## Lattice parameter c of MgZn3O4 (Pm) as a function of pressure

At what pressure does the lattice parameter c of MgZn3O4 (Pm) come to 5.62 Å, within 0.01 Å? Calculations with MACE-MPA-0 in MACE answer this. The computed data cover only the settings 0, 2, 4, 6 and 8 GPa.

A first calculation at 0 GPa yields 5.68 Å.

The result is too high, and because pressure usually shortens the lattice parameters, the correction points toward 4 GPa. The run there gives 5.62 Å. This meets the target within the tolerance and concludes the search.